### The density of NiCu (Cmmm) as a function of pressure

The aim here is to find the pressure that gives NiCu (Cmmm) a density of 9.597 g/cm³, within 0.030 g/cm³. I ran the calculations with PET-OMat-S in UPET. The available settings are 0, 3, 6, 9 and 12 GPa. No runs are possible between or beyond these values.

My first run was at 0 GPa. It gave 9.023 g/cm³. The current value is too low. Pressure raises the density, so I chose 6 GPa as the next setting. It gave 9.316 g/cm³. A straight line through the last two runs reaches the target at about 11.8 GPa. The nearest setting available is 12 GPa, and it gave 9.576 g/cm³. Since this lies within the tolerance, no further runs were needed. The search took three runs in total.